This page tracks a search through 15 crystals of space group Cm for a minimum direct gap of 1.878 eV within 0.100 eV, with each candidate calculated separately in VASP at the HSE06 level. These calculations start from structures that had already been relaxed with PBEsol. The following table lists the mean atomic mass of all candidates, which is already available.

\begin{tabular}{lr}
\hline
candidate & mean atomic mass (u) \\
\hline
CuAgGeS3 & 56.7 \\
AlGa5N6 & 38.3 \\
TaNb2VO10 & 41.3 \\
Al2GaInN4 & 36.8 \\
Na2HgSiTeSe3 & 79.9 \\
Si2Ge3Sn & 65.5 \\
CdPbSe2 & 119.4 \\
Al4GaInN6 & 31.4 \\
K3Na3Cu6As4 & 54.2 \\
Al2In2PN3 & 44.6 \\
BaSrTi2O6 & 41.7 \\
Ge2Sb2Te4Se & 108.7 \\
Si3Ge3Sn2 & 67.4 \\
Zn2MoSiO7 & 33.3 \\
Ge3Te2S & 84.2 \\
\hline
\end{tabular}

Since earlier results for crystals of space group Cm show that those with a higher mean atomic mass mostly have a smaller minimum direct gap, we let the mean atomic mass guide which candidate comes next.

1. The search begins with CdPbSe2, at 1.676 eV.
2. Below target. The next choice is Ge2Sb2Te4Se, with a lower mean atomic mass of 108.7 u. Its result is 0.393 eV.
3. For Ge2Sb2Te4Se the result went away from the target despite its mean atomic mass, a reminder that the rule of thumb is only rough. The search continues. Because the result is too low, we choose Na2HgSiTeSe3 next, whose mean atomic mass of 79.9 u is lower. Its value is 1.850 eV.

Since the result agrees with the target value, 1.878 eV, within the tolerance, this is the crystal we wanted.